Aim: among 9 crystals that contain zirconium, find one with a minimum direct gap of 1.699 eV, within 0.100 eV. Candidates are calculated one by one with r2SCAN in VASP 6.6.1. The formation energy of every candidate is known from earlier calculations and listed below.

```
candidate,formation energy (eV/atom)
ZrHfO4 (P-4m2),-3.83
Ba3Zr2S7 (I4/mmm),-2.20
KBaZrNbO6 (F-43m),-3.25
ZrSi3O8 (Immm),-2.93
ZrGeO4 (P-4m2),-2.54
KZr2BiO6 (Fm-3m),-2.69
BaCaZrHfO6 (Pm),-3.63
ZrTiSe4 (P-4m2),-1.08
ZrGaAu (half-Heusler),-0.66
```

For crystals that contain zirconium, earlier results suggest that the minimum direct gap is mostly smaller where the formation energy is higher, so the choice follows the formation energy.

The first candidate, BaCaZrHfO6, gives 4.253 eV. This is too high. The next candidate should have a higher formation energy. Ba3Zr2S7, at -2.20 eV/atom, gives 1.138 eV. A straight line through the two latest results reaches the target at a formation energy of about -2.46 eV/atom. Next is ZrGeO4, the closest left at -2.54 eV/atom, giving 1.683 eV. This is the crystal that was wanted, and the search ends.